# Selection from crystals that contain sodium by minimum direct gap

Using PBE+D3(BJ) in VASP 6.6.1, we calculate the minimum direct gap of 13 crystals that contain sodium in sequence until one reaches 1.09 eV within 0.10 eV.

Earlier calculations give the mean nearest-neighbour distance of each candidate:

| candidate | structure | mean nearest-neighbour distance (Å) |
|---|---|---|
| NaBiAsBr | R3m | 2.83 |
| NaHS | P2_1/m | 1.76 |
| NaCdP | P6_3mc | 2.63 |
| Na2Tl2Br2O | I4/mmm | 2.50 |
| NaP2HO6 | R32 | 1.72 |
| NaSbP2Se6 | C2 | 2.35 |
| NaNbSb2O6 | P4mm | 2.08 |
| NaInCl4 | C2/m | 2.57 |
| Na2SO4 | Fddd | 1.73 |
| NaMgP | P6_3mc | 2.62 |
| NaS2 | I-42d | 2.31 |
| NaH2N | P4_2/ncm | 1.39 |
| NaHS | R3m | 1.75 |

Guided by earlier results for crystals that contain sodium, in which the minimum direct gap is mostly smaller where the mean nearest-neighbour distance is larger, the search proceeds accordingly.

First, NaH2N is calculated, yielding 2.58 eV.

Too high: the next candidate needs a larger mean nearest-neighbour distance. NaHS (P2_1/m), at 1.76 Å, yields 3.40 eV.

NaHS (P2_1/m) departs from the rule of thumb, as its result lies further from the target. Factors beyond mean nearest-neighbour distance play a role. To lower the result, the search moves to a larger mean nearest-neighbour distance with Na2Tl2Br2O (2.50 Å), which gives 0.72 eV.

A straight line through the last two results puts the target at a mean nearest-neighbour distance of about 2.40 Å. Of the remaining candidates, NaSbP2Se6 comes nearest (2.35 Å) and gives 1.16 eV.

This crystal meets the target of 1.09 eV within the tolerance, so the search stops here.